We look for the crystal among 11 crystals that contain germanium whose effective electron mass is 0.143 mₑ, within 0.010 mₑ, and calculate the effective electron mass of one candidate at a time with PBE in GPAW. A prior relaxation with PBEsol supplies the crystal structures for these calculations. For each candidate, earlier calculations already provide the minimum direct gap. The following table summarises these values.

| candidate | structure | minimum direct gap (eV) |
|---|---|---|
| GePbTeSe | R3m | 0.435 |
| Cd2SiGeN4 | P2_1 | 1.769 |
| SiGeSn2O8 | Immm | 1.497 |
| HfSi2GeO8 | I-4m2 | 1.606 |
| MgZnGe2O6 | R3 | 3.159 |
| HfGeO4 | I4_1/a | 4.402 |
| SiGe5N8 | I-4 | 2.370 |
| GeSnPb2S6 | Amm2 | 1.244 |
| TiGe2SnO6 | P4mm | 2.532 |
| Li4GeO4 | P-1 | 4.286 |
| Ge2N2O | Imm2 | 3.160 |

The search draws on a trend among crystals that contain germanium: in earlier results, those with a larger minimum direct gap mostly show a larger effective electron mass.

1. A calculation for Li4GeO4, the first candidate, yields 0.589 mₑ.
2. Too high, so we pick a crystal with a smaller minimum direct gap. The choice is GeSnPb2S6, at 1.244 eV, which gives 0.214 mₑ.
3. The linear estimate from the two latest results points to a minimum direct gap near 0.668 eV. The closest remaining candidate is GePbTeSe, at 0.435 eV, which yields 0.148 mₑ.

This matches the target of 0.143 mₑ, and the search stops after three runs.